# Finding a crystal with a set ionisation energy among films with (11-20) faces

Among 13 films with (11-20) faces, we looked for an ionisation energy of 6.07 eV to within 0.06 eV, calculating one candidate at a time with PBEsol+D3 in GPAW 26.7.0. We did not relax the structures again. They had been relaxed earlier with r2SCAN.

Values of band gap for all candidates were available from earlier calculations:

```
candidate          crystal structure   film  band gap (eV)
GaAgO2(11-20)                   R-3m  9.0 Å           0.69
NaInSe2(11-20)                  R-3m  9.9 Å           0.98
MgSe(11-20)                 wurtzite  6.3 Å           2.78
MgBeHgS3(11-20)                 P3m1  7.7 Å           1.94
MgCd2Te2Se(11-20)               P3m1  8.9 Å           1.72
Al2InBP4(11-20)                 P3m1  7.5 Å           1.31
InAlSb2(11-20)                   R3m  9.0 Å           0.87
ZnHgTeSe(11-20)                  R3m  8.6 Å           1.13
GaInP2(11-20)                   P3m1  6.0 Å           1.10
ZnHgTeS(11-20)                  P3m1  8.6 Å           1.21
AlP(11-20)                  wurtzite  9.7 Å           1.86
GaInS3(11-20)                    R3c  6.4 Å           1.12
Al2GaN3(11-20)                 P-3m1  7.3 Å           0.26
```

Earlier results had shown that, for films with (11-20) faces, the band gap and ionisation energy mostly rise together, a larger band gap going with a higher ionisation energy. This informed the choice.

The first candidate was GaInP2(11-20), and its ionisation energy came out as 5.57 eV. This was too low, so a crystal with a larger band gap came next: MgCd2Te2Se(11-20), whose band gap is 1.72 eV. It gave 5.57 eV. The result fell short of the target, so we went to MgSe(11-20), whose band gap of 2.78 eV is larger. It gave 6.05 eV. So this was the crystal in question, found after three runs.